# Data for Nb (bcc): volume per atom against pressure

Sought: the pressure that gives Nb (bcc) a volume per atom of 16.97 Å³, within 0.05 Å³. All runs were made with PBEsol in VASP. No settings other than 0, 3, 6, 9 and 12 GPa were considered in the calculations.

The first run, at 9 GPa, gives 16.73 Å³. The next run used 6 GPa, which gave 16.97 Å³. This setting was chosen on the side indicated by physics, since pressure lowers the volume per atom and the preceding value was too low. The deviation from the target is within the tolerance. The search was therefore closed.